Here is our question. Which of 10 crystals of space group Immm has a formation energy of -1.8510 eV/atom, within 0.0700 eV/atom? We calculate the formation energy for one candidate at a time, using SevenNet-0+D3(BJ) in SevenNet. Here is a table of the mean nearest-neighbour distance for all candidates. The values come from earlier calculations.

| candidate | mean nearest-neighbour distance (Å) |
|---|---|
| Hf2TiSnO8 | 2.02 |
| Zr2HfSiO8 | 1.92 |
| HfSiGe2O8 | 1.86 |
| SiGeO4 | 1.80 |
| Ga2InN3 | 2.13 |
| Sc6InN7 | 2.23 |
| Sc6GaN7 | 2.20 |
| Sc2InN3 | 2.24 |
| HfTi2SiO8 | 1.87 |
| Sc6AlN7 | 2.17 |

The mean nearest-neighbour distance is a good guide here. For crystals of space group Immm, earlier results show that a larger mean nearest-neighbour distance mostly means a higher formation energy. We choose candidates with this in mind.

Our first choice is HfSiGe2O8. For it we obtain -2.3826 eV/atom.

The target is higher than this. We move to a crystal with a larger mean nearest-neighbour distance. That is Zr2HfSiO8, at 1.92 Å. The result is -3.1799 eV/atom.

The result for Zr2HfSiO8 moved away from the target. This goes against the rule of thumb. So the mean nearest-neighbour distance is not all that counts. We continue the search. To raise the result, the next candidate has a larger mean nearest-neighbour distance: Sc6AlN7 at 2.17 Å, yielding -1.9892 eV/atom.

By a straight line through the last two points, the target lies near 2.20 Å in mean nearest-neighbour distance. Sc6GaN7 (2.20 Å) is nearest and gives -1.8619 eV/atom.

This crystal fits. The search is over.